For TiCrP (P-62m), the pressure giving a lattice parameter a of 6.268 Å within 0.007 Å is located with r2SCAN calculations in GPAW. The settings available for runs are limited to 0, 5, 10, 15 and 20 GPa.

The first run, at 0 GPa, gives 6.385 Å.

It is known that pressure usually shortens the lattice parameters. With the current value too high, 5 GPa was therefore chosen next, and 6.343 Å was obtained.

A straight line through the last two runs reaches the target at about 13.9 GPa. The nearest available setting is 15 GPa, which gives 6.270 Å.

Since the target is reached within the tolerance, the search is complete.

Listed below are all of the runs mentioned, in the order in which they were performed.

| pressure (GPa) | a (Å) |
|---|---|
| 0 | 6.385 |
| 5 | 6.343 |
| 15 | 6.270 |